This study searches among 10 crystals of four elements for one with a formation energy of −0.975 eV/atom, to within 0.100 eV/atom, calculating candidates one by one with LDA in VASP. The volume per atom of each candidate is already known from earlier calculations and is listed in the table below.

```
candidate,structure,volume per atom (Å³)
HfTiPb2O6,P4/mmm,12.7
La2TiRuO6,Fm-3m,11.7
SiPb4IBr3,P-43m,38.1
TaNbV2S8,C2/m,16.9
Zr2HfTiO8,Pmm2,10.4
Ca2TiSnO6,I4/m,11.5
Ga4TeSe2S,P3m1,24.0
ZrRuPb2O6,Pmm2,13.0
In2Cd3SiO8,Cm,12.7
Ba3NaSbO6,R-3c,16.1
```

The search is guided by a trend seen in earlier results for crystals of four elements, where a larger volume per atom mostly comes with a higher formation energy.

1. The first calculation, for HfTiPb2O6, yields a formation energy of −2.769 eV/atom.
2. As the result falls short of the target, we turn to a crystal with a larger volume per atom, namely Ga4TeSe2S (24.0 Å³), which yields −0.486 eV/atom.
3. The value is above the target. The next candidate therefore has a smaller volume per atom: TaNbV2S8, at 16.9 Å³, gives −1.027 eV/atom.

This is the crystal the search was looking for, so no further candidates need to be checked.